# The volume per atom of AlGa2As2P (P3m1) as a function of biaxial strain in the (11-20) plane

The study seeks the biaxial strain in the (11-20) plane at which AlGa2As2P (P3m1) has a volume per atom of 21.64 Å³, within 0.05 Å³. We run PBEsol in VASP to find it. Runs are available at -1.5, -0.75, 0, +0.75 and +1.5 % and at no other setting.

The search begins at +1.5 %, which gives 22.37 Å³. With the value too high, the study turns to the side that the physics favours, because stretching a crystal usually gives it more volume. It runs +0.75 % and obtains 22.13 Å³. Drawing a straight line through the last two results places the target near -0.78 %. We take -0.75 %, the nearest setting we can use, and obtain 21.66 Å³. This falls inside the tolerance, and no further run is needed.